**Tuning the volume per atom of AlSb (zinc blende) through the biaxial strain in the (001) plane**

This part of the report searches for the biaxial strain in the (001) plane that gives AlSb (zinc blende) a volume per atom of 30.309 Å³, within 0.040 Å³, based on calculations with SCAN in VASP. Only the settings 0, +1, +2 and +3 % were available for the runs.

A first run was made at 0 % and gave 29.401 Å³.
It is known that stretching a crystal usually gives it more volume. As the current value was too low, this pointed towards +1 %, and that run returned 29.705 Å³.
A straight line through the last two runs reaches the target at about +3.0 %, so the next run was made at the nearest available setting, +3 %, which gives 30.285 Å³.
This value is sufficiently close to the target, and so no further runs were needed.